The search seeks, among 11 crystals that contain nitrogen, one with a band gap of 1.82 eV to within 0.10 eV, calculating each candidate in turn with r2SCAN in the unnamed code. Before these calculations, the structures were relaxed with PBEsol. Known values of mean atomic mass for the candidates are as follows.

| candidate | structure | mean atomic mass (u) |
|---|---|---|
| Zr2Ti2VN5 | Imm2 | 39.92 |
| MnSiN2 | Pna2_1 | 27.76 |
| Zr4CN3 | C2/m | 52.37 |
| Al5In3N8 | Cm | 36.96 |
| GaN | zinc blende | 41.87 |
| Sn2CN4 | Pm | 43.64 |
| Sc4AlGaIn4N10 | Pm | 43.79 |
| ScAlN2 | R3m | 24.99 |
| Ta3Nb3C2N4 | Cm | 75.13 |
| Zr4VCr2N7 | C2/m | 44.13 |
| AlGa4P2N3 | R3m | 40.98 |

The choice is guided by earlier results for crystals that contain nitrogen, in which the band gap is mostly smaller where the mean atomic mass is higher. The first candidate, Zr4VCr2N7, gives a band gap of 0.00 eV. To raise the result, ScAlN2, with a lower mean atomic mass of 24.99 u, is calculated next: 3.48 eV. From the last two results, a linear estimate gives a mean atomic mass of about 34.12 u. The closest candidate left is Al5In3N8 (36.96 u), which gives 1.86 eV. This crystal is therefore the one sought, and the search ends.